**A target mean nearest-neighbour distance among crystals of space group I-4m2**

The target is a mean nearest-neighbour distance of 2.7033 Å, with a tolerance of 0.0400 Å, among 12 crystals of space group I-4m2. Each candidate is calculated in turn with MACE-MPA-0 in MACE. The mean atomic mass is already known for every candidate and is listed below.

```
candidate	mean atomic mass (u)
VMnC	39.3
Al2GaSb3	81.5
Ta2Bi3N3O4	91.2
NbAlSiGeO8	29.0
InGeBiSe4	101.8
AlGa2As3	65.2
Cd4TeSeS2	90.0
Cu2AgRu	84.0
MgZn4O5	36.6
HfSiO4	45.1
Sc2AsPO8	27.0
Al3Ga4SbAs6	66.5
```

For crystals of space group I-4m2, earlier results suggest that the mean nearest-neighbour distance is mostly larger where the mean atomic mass is higher. Candidates are chosen with this in mind.

Starting with NbAlSiGeO8, the calculation gives 1.7502 Å. That is too low, so a crystal with a higher mean atomic mass comes next: Cd4TeSeS2, with 90.0 u. It gives 2.7445 Å. The last two results, joined by a straight line, point to a mean atomic mass near 87.5 u. Next is Cu2AgRu, whose mean atomic mass of 84.0 u is the closest remaining. The result is 2.6694 Å. The target of 2.7033 Å is met by Cu2AgRu, at 2.6694 Å, and the search ends after three runs.